## Identifying a crystal with a given mean nearest-neighbour distance among crystals that contain barium

We search 11 crystals that contain barium for one with a mean nearest-neighbour distance of 3.307 Å to within 0.050 Å. Candidates are calculated one after another using MACE-MPA-0 in MACE.

The table below lists the known mean atomic mass of every candidate.

| candidate | structure | mean atomic mass (u) |
|---|---|---|
| BaAlGaTe4 | I222 | 106.35 |
| BaSnS2 | P2_1/c | 80.04 |
| BaSr2Ca3Hg4 | Pm | 123.52 |
| Ba2ZnBi2 | Ibam | 151.60 |
| BaCaHf2O6 | Amm2 | 63.04 |
| Ba2ZrO4 | I4/mmm | 61.41 |
| Ba3SrSn4O12 | P-42m | 58.32 |
| Ba4Se3S | Pm-3m | 102.29 |
| Ba3Sn2Te7 | I4/mmm | 128.55 |
| BaLi2O2 | I4_1/amd | 36.64 |
| BaSrScTaO6 | P4/nmm | 54.69 |

Among crystals that contain barium, a higher mean atomic mass has mostly gone together with a larger mean nearest-neighbour distance in earlier results, and the choice of candidates is guided by this. For BaSnS2, the first candidate, the mean nearest-neighbour distance comes out as 2.747 Å. Because this is too low, the search moves to BaSr2Ca3Hg4, a crystal with a higher mean atomic mass of 123.52 u. Its result is 3.319 Å. This value agrees with the target of 3.307 Å within the tolerance, so this crystal is the one looked for.